The question was which of 15 crystals that contain indium has a maximum zone-centre phonon frequency without LO shift of 297.8 cm⁻¹, within 20.0 cm⁻¹. I calculated the maximum zone-centre phonon frequency without LO shift one candidate at a time with PBEsol in VASP 6.6.1. Here is the volume per atom for each candidate, taken from earlier calculations:

```
candidate	structure	volume per atom (Å³)
InCu4Sn	F-43m	14.9
InBPN	Pmc2_1	13.6
InCuO2	I-42d	13.7
InAgO2	R-3m	14.7
AlGaIn2Se6	P-6m2	24.3
Al2Ga2InAs5	I-4m2	23.8
Sc2InN3	I4/mmm	11.7
GaInTeS	Pmn2_1	25.1
InAgAu2	I-4m2	17.8
GaInSb2	P-4m2	31.6
AlGaIn2N4	Pm	13.1
Sc5InN6	P-6m2	13.4
In3Sb2As	Imm2	32.4
BaIn2P2	P6_3/mmc	27.2
AlInSbAs	P-4m2	28.5
```

Among crystals that contain indium, a larger volume per atom has mostly gone with a lower maximum zone-centre phonon frequency without LO shift in earlier results. That steered which candidate I picked next.

First up was AlGaIn2N4, with a result of 694.1 cm⁻¹.

To bring the value down, I chose BaIn2P2, with a larger volume per atom of 27.2 Å³, and it gave 263.1 cm⁻¹.

Drawing a straight line through the last two points suggests a volume per atom of roughly 26.1 Å³. The closest remaining candidate is GaInTeS, at 25.1 Å³, which gave 295.4 cm⁻¹.

That puts it within the tolerance, so I stopped the search with this crystal.